# Finding the biaxial strain in the (0001) plane at which NaScO2 (R-3m) reaches a target mean nearest-neighbour distance

The question addressed here is the biaxial strain in the (0001) plane needed for the mean nearest-neighbour distance of NaScO2 (R-3m) to reach 2.234 Å within 0.002 Å. It is answered by PW91 calculations run in VASP 6.6.1. Calculations are available only at -1, 0, +1 and +2 %.

At 0 %, the starting point, the value is 2.224 Å. So far the value is too low. It is known that stretching a crystal usually moves its atoms apart. The next run accordingly used +1 % and obtained 2.235 Å. This lies within the tolerance, and the search ends after two runs. By interpolation between the runs, the setting for exactly 2.234 Å is about +0.91 %.